# Screening crystals that contain rhenium for a chosen Debye temperature

Calculations with PET-OMat-S in UPET 0.3.1, one candidate at a time, are to find which of 13 crystals that contain rhenium has a Debye temperature of 215.91 K within 20.00 K.

The table below lists the mean nearest-neighbour distance of every candidate, taken from earlier calculations.

| candidate | structure | mean nearest-neighbour distance (Å) |
|---|---|---|
| Hf6Ga2Re | P-62m | 2.83 |
| Zn2Re2O7 | Fd-3m | 2.01 |
| K2ReBr6 | Fm-3m | 2.81 |
| ReMo2 | Fmmm | 2.72 |
| YFe2ReSi2 | Cmmm | 2.50 |
| GaHgRe2 | P4/mmm | 2.69 |
| ReMoO6 | P4mm | 1.84 |
| FeRe3Si4 | R3 | 2.38 |
| Th2FeReB8 | Amm2 | 2.01 |
| ReW3 | Immm | 2.73 |
| NiReP | P-62m | 2.26 |
| Re3MoO12 | P4/mmm | 1.89 |
| Re3SnC | Pm-3m | 2.25 |

In crystals that contain rhenium, as earlier results show, the Debye temperature mostly falls as the mean nearest-neighbour distance rises, being lower where the mean nearest-neighbour distance is larger, and the choice follows this.

The search starts with Re3MoO12, which gives 568.28 K.

Since the result is too high, ReMo2 is taken next, with its larger mean nearest-neighbour distance of 2.72 Å. It gives 379.62 K.

Too high. Moving to a larger mean nearest-neighbour distance, the next candidate is Hf6Ga2Re (2.83 Å), which gives 215.88 K.

The crystal sought is thus found, its value meeting the target of 215.91 K within the tolerance.